This search looked for the pressure that brought the change in volume per atom of ScInCdO4 (R3m) to −4.08 %, within 0.20 %, using LDA calculations in the unnamed code. The calculations could be set up only at the following settings: 2.5, 5, 7.5 and 10 GPa.

A first run was made at 2.5 GPa, giving −1.49 %. Starting from an extreme setting gave a value that was too high. With every remaining setting on one side, 7.5 GPa was tried next, and the result was −4.17 %. The result matched the target of −4.08 % within the tolerance, and no further runs were made.